At which biaxial strain in the (111) plane does the lattice thermal conductivity at 300 K of LiF (rock salt) come to 17.3 W/(m K) within 0.4 W/(m K)? This was determined from a series of PET-MAD-S 1.6 calculations performed with UPET. Runs are available at -2, -1, 0 and +1 % and at no other settings.

The initial setting of -1 % results in 16.4 W/(m K). The value is too low. A further run at -2 % was needed to determine the direction of the trend, and gives 18.4 W/(m K). No available setting meets the tolerance. The target, 17.3 W/(m K), lies between the results for the neighbouring settings -2 % and -1 %, of which -1 % comes closer, at 16.4 W/(m K). Interpolating linearly between them places the target at approximately -1.5 %.